Target for H4C8N (P-1): a band gap of 1.949 eV, within 0.020 eV. I change the pressure and calculate each setting with HSE06+D3 in VASP 6.6.1. I can only run the calculations at 0, 1, 2, 3 and 4 GPa.

The first run, at 1 GPa, gives 2.050 eV. Above target. One run is not enough to choose a direction, so next is 0 GPa, giving 2.178 eV. By a straight line through the last two results, the target lies at about 1.8 GPa. I ran the nearest setting, 2 GPa, and got 1.950 eV. That matches 1.949 eV within tolerance. Done.